**Which of the crystals that contain titanium has the required shear modulus?**

Here we search 11 crystals that contain titanium for a shear modulus of 85.2 GPa, allowing 3.0 GPa either way. Every calculation is a PET-OMat-S run in UPET, made for one candidate before moving on. From earlier calculations, the formation energy of each candidate is already known, as listed below.

```
candidate,formation energy (eV/atom)
HfTiFe4 (F-43m),-0.3053
ZrTiN (Pmn2_1),-1.2782
Ti3MoN2 (C222),-1.1021
Ti3TaMn4 (C2/m),-0.2956
Ti4ZnSiC2 (P-6m2),-0.7082
ZrTiCr2Fe2 (Amm2),-0.1658
HfTiSnN3 (I4mm),-0.8321
TiCoGe2 (Pmn2_1),-0.2723
Zr2TiNbN4 (P4/mmm),-1.5475
HfTiCrN3 (I4mm),-1.3411
Ti2NbMoSi8 (C222),-0.5414
```

In earlier results for crystals that contain titanium, those with a higher formation energy have mostly had a lower shear modulus, so we choose candidates with this in mind.

1. Take Ti3TaMn4 first. Its calculated shear modulus is 65.2 GPa.
2. The result is below the target. The next candidate should have a lower formation energy, and Ti4ZnSiC2, at −0.7082 eV/atom, gives 86.0 GPa.

This crystal is therefore the one we wanted, found after two runs.